For SnSb2Te4 (single layer), the biaxial strain in its plane is varied until the mean nearest-neighbour distance is within 0.001 Å of 3.050 Å. The runs use PBEsol in VASP 6.6.1. Only the following settings can be computed: -1, 0, +1 and +2 %.

At 0 %, the first calculation gives 3.039 Å.

The next run uses +1 % and gives 3.049 Å. It was chosen because the value so far is too low and stretching a crystal usually moves its atoms apart. This run is within the tolerance. No further settings are tried.